This section describes how I searched for the pressure at which the mean nearest-neighbour distance of KF (rock salt) equals 2.502 Å within 0.007 Å, with calculations at the PBEsol level in GPAW 26.7.0. Only 0, 3, 6 and 9 GPa can be used as settings.

At 0 GPa, the first calculation yields 2.650 Å. I found the value to be too high. As pressure usually brings the atoms closer together, the next setting to try was 3 GPa, and it gave 2.586 Å. A linear estimate from the last two points gives about 6.9 GPa, so I chose the nearest available setting, 6 GPa. This yields 2.538 Å. Drawing a straight line through the two most recent results puts the target at roughly 8.2 GPa. The nearest setting I can use is 9 GPa. It gives 2.501 Å. This falls within the tolerance, which ends the search after four runs.